### Pressure needed for a chosen lattice parameter b in Sc2Ge2Te3S2 (Cm)

The lattice parameter b of Sc2Ge2Te3S2 (Cm) should come to 5.5410 Å, give or take 0.0090 Å. We vary the pressure and compute the lattice parameter b with PBE in VASP 6.6.1. The search is limited to 0, 1.5, 3 and 6 GPa. Runs at other settings are not possible.

Starting at 1.5 GPa yields 5.6748 Å. The value so far is too high. Since pressure usually shortens the lattice parameters, the next setting is 3 GPa. It gives 5.6269 Å. A straight line through the last two points gives about 5.7 GPa. The nearest available setting is 6 GPa. It yields 5.5450 Å. The result meets the tolerance. We stop here.